Among 12 crystals that contain vanadium, we search for one with an elastic constant C11 of 329.35 GPa, within 10.00 GPa, calculating each candidate in turn with PBEsol in the unnamed code.

Each candidate's formation energy comes from earlier calculations and appears in the table below.

```
candidate         formation energy (eV/atom)
TaVN (P3m1)                            −0.96
HfVN2 (R3m)                            −1.19
VSiGe (I4mm)                           −0.35
TiV3Al2C2 (P3m1)                       −0.63
TiTaV2Ge2 (P4mm)                       −0.54
HfV3N4 (Pm-3m)                         −1.25
VSiGe (P4/nmm)                         −0.36
TiVC (R3m)                             −0.58
ScVN2 (R-3m)                           −1.64
Ta2VN3 (P-62m)                         −1.30
Ti3VC4 (I4/mmm)                        −0.83
VAu (P4/nmm)                           −0.02
```

Earlier data on crystals that contain vanadium suggest that the formation energy and the elastic constant C11 move apart: a higher formation energy mostly comes with a lower elastic constant C11. The choice of candidates follows this.

For Ta2VN3, the first candidate, the calculation returns 547.15 GPa.

Too high. We turn to TiV3Al2C2, whose formation energy is higher at −0.63 eV/atom, and obtain 345.61 GPa.

On a straight line, the target sits at a formation energy around −0.58 eV/atom. We pick TiVC, whose formation energy of −0.58 eV/atom comes closest, and obtain 333.82 GPa.

That matches the target of 329.35 GPa, and the search ends after three runs.